Picking a crystal by its mean nearest-neighbour distance among crystals that contain ruthenium

Which of these 12 crystals that contain ruthenium has a mean nearest-neighbour distance of 2.7072 Å, within 0.0100 Å? We'll check them one by one, using RPBE in SIESTA. For each candidate we already know the mean atomic mass. Here it is:

```
candidate  structure  mean atomic mass (u)
NiPtRu2       P4/mmm                   114
NiRu2       fluorite                    87
RuMo            R-3m                    99
TiCuRuW         P4mm                    99
AlRu       CsCl type                    64
Ru4Si3Ge          Pm                    70
RhRu            R-3m                   102
Nb2Ru3          R-3m                    98
TaCoIrRu        Pmmm                   133
NiIrRuSi6       Imm2                    58
Ru3W2           R-3m                   134
TaRu          P4/mmm                   141
```

Earlier results for crystals that contain ruthenium show a pattern. Those with a higher mean atomic mass mostly have a larger mean nearest-neighbour distance. We use that to pick the next candidate.

Let's begin with NiRu2. We get 2.4423 Å.

Too low. So next we want a higher mean atomic mass. That's TaRu, at 141 u. It gives 2.7723 Å.

A linear estimate from the last two results says: mean atomic mass near 130 u. The nearest candidate left is TaCoIrRu, with 133 u. Result: 2.7075 Å.

That matches 2.7072 Å. This is the one. It took three runs.